The task is to pick, from 11 films with (001) faces, a crystal whose ionisation energy is 6.1 eV, give or take 0.1 eV. Each candidate is calculated in turn with PBE0@PBE, using GPAW 26.7.0. These calculations did not relax the structures themselves. The structures had already been relaxed with r2SCAN.

Earlier calculations give us the band gap of every candidate. These values are collected in the following table.

| candidate | crystal structure | film | band gap (eV) |
|---|---|---|---|
| BaCl2(001) | Pnma | 9.4 Å | 7.26 |
| HfSnO4(001) | P2_1/c | 10.7 Å | 4.90 |
| AgReO4(001) | I4_1/a | 5.8 Å | 4.50 |
| TaNO(001) | C2/m | 12.8 Å | 3.67 |
| SiO2(001) | P4_12_12 | 5.3 Å | 6.12 |
| HfO2(001) | rutile | 8.0 Å | 5.52 |
| AgCl(001) | rock salt | 22.2 Å | 3.20 |
| Al2Si2O7(001) | C2/c | 8.8 Å | 7.19 |
| BaSe(001) | rock salt | 13.3 Å | 3.52 |
| NaCl(001) | rock salt | 11.2 Å | 7.13 |
| MgGeO2(001) | Pnma | 15.1 Å | 2.98 |

Earlier calculations on films with (001) faces show a trend that guides our choice: crystals of this kind with a larger band gap mostly have a higher ionisation energy. First we take BaCl2(001), for which the ionisation energy is 8.2 eV. The result is above the target. Moving to a smaller band gap leads to HfSnO4(001), whose band gap is 4.90 eV. The calculation gives 8.4 eV. This is further from the target than before, which the rule of thumb did not predict for HfSnO4(001). Clearly, other things besides the band gap play a part. We keep searching. To bring the value down, a crystal with a smaller band gap is needed. MgGeO2(001), with a band gap of 2.98 eV, gives 6.1 eV. That is within the tolerance, which means we have found the crystal we wanted.